**Finding the biaxial strain in the (0001) plane that gives SiO2 (P6_222) the volume per atom we want**

The question here is simple: which biaxial strain in the (0001) plane gives SiO2 (P6_222) a volume per atom of 13.880 Å³, to within 0.010 Å³? We answer it step by step with PET-MAD-S 1.6 calculations in UPET. Each calculation has to use one of the settings listed here: 0, +1, +2 and +3 %.

At +3 %, the first run comes out at 13.968 Å³. At the moment the value is too high. It helps to recall that stretching a crystal usually gives it more volume. Following this, we choose +1 %, and the result is 13.778 Å³.

The last two runs define a straight line, which crosses the target near +2.1 %. The closest setting on offer is +2 %. It gives 13.877 Å³. That meets the target: at +2 % the value is 13.877 Å³.